## Selection of a crystal by band gap among crystals of three elements

Which of 10 crystals of three elements has a band gap of 2.008 eV within 0.100 eV? Candidates are calculated one after the other with vdW-DF-cx in VASP 6.6.1. All calculations used geometries relaxed beforehand with r2SCAN+D3(BJ).

Known values of the mean atomic mass for all candidates are given in the following table.

| candidate | mean atomic mass (u) |
|---|---|
| Ga3Te2S (C2/m) | 82.74 |
| ZrTeSe (P-3m1) | 99.27 |
| Te3H8C16 (P2_12_12_1) | 21.59 |
| PtTeSe (P-3m1) | 133.88 |
| H8Se3C16 (P2_12_12_1) | 16.19 |
| NbTeSe (P-3m1) | 99.83 |
| H8C16S3 (P2_12_12_1) | 10.98 |
| Ga3Te2Se (C2/m) | 90.56 |
| PdTeSe (P-3m1) | 104.33 |
| VMo3Te8 (Pm) | 113.30 |

Among crystals of three elements, a higher mean atomic mass has mostly been found together with a smaller band gap in earlier results. This trend is used to select candidates. For H8Se3C16, the first candidate, the calculated band gap is 2.513 eV. Since the value is above the target, Te3H8C16 is chosen next for its higher mean atomic mass of 21.59 u. It yields 1.993 eV. This is the required crystal. The search is complete after two runs.